There are 16 films that contain gallium to choose from, and the one wanted has a band gap of 1.488 eV, to within 0.090 eV. Its band gap is found by calculations with PBE in VASP 6.6.1, done for one candidate after another. The mean nearest-neighbour distance of each candidate is already known from earlier calculations and is listed in the table below.

| candidate | crystal structure | film | mean nearest-neighbour distance (Å) |
|---|---|---|---|
| ScAl2GaN4(110) | P4mm | 4.3 Å | 2.024 |
| Ga3AsP2(11-20) | P3m1 | 7.9 Å | 2.377 |
| Al2Ga3P5(11-20) | R3m | 3.9 Å | 2.304 |
| Ga2AsP(100) | C2/m | 6.6 Å | 2.364 |
| Al4GaSb5(11-20) | R3m | 4.4 Å | 2.644 |
| AlGaInAs3(010) | Cm | 6.2 Å | 2.505 |
| Ga3SbAsP(100) | Imm2 | 6.2 Å | 2.474 |
| Ga2O3(100) | C2/m | 12.1 Å | 1.888 |
| HfGa(11-20) | WC type | 10.9 Å | 2.863 |
| GaAlN2(11-20) | P3m1 | 9.5 Å | 1.875 |
| Ga2In3Te3Se2(100) | C2/m | 9.5 Å | 2.775 |
| Al2GaAs2N(100) | Imm2 | 5.7 Å | 2.085 |
| GaCuS2(110) | I-42d | 3.8 Å | 2.233 |
| Lu2Ga3In3(111) | – | 10 Å, In at the surface | 2.938 |
| Al4GaAs5(100) | Imm2 | 6.1 Å | 2.467 |
| Al3Ga2AsP4(11-20) | R3m | 5.9 Å | 2.369 |

Earlier results for films that contain gallium show that those with a larger mean nearest-neighbour distance mostly have a lower value of the band gap. This was used to guide the choice of candidates.

Starting with Ga2In3Te3Se2(100), the band gap comes out as 0.000 eV.

This is too low, so the next candidate has a smaller mean nearest-neighbour distance: GaCuS2(110), with 2.233 Å. It gives 2.139 eV.

The last two results give a straight line. The target lies at a mean nearest-neighbour distance of about 2.398 Å. Of the candidates left, Ga3AsP2(11-20) is closest (2.377 Å). It gives 1.204 eV.

A straight line through the two latest results points to a mean nearest-neighbour distance near 2.333 Å. The remaining candidate closest to this is Al2Ga3P5(11-20) (2.304 Å). The calculation yields 2.044 eV.

A linear estimate points to a mean nearest-neighbour distance of about 2.352 Å. Among the remaining crystals, Ga2AsP(100) is closest (2.364 Å). For it, 1.528 eV is found.

This matches the target of 1.488 eV within the tolerance, so the search among the crystals ends here.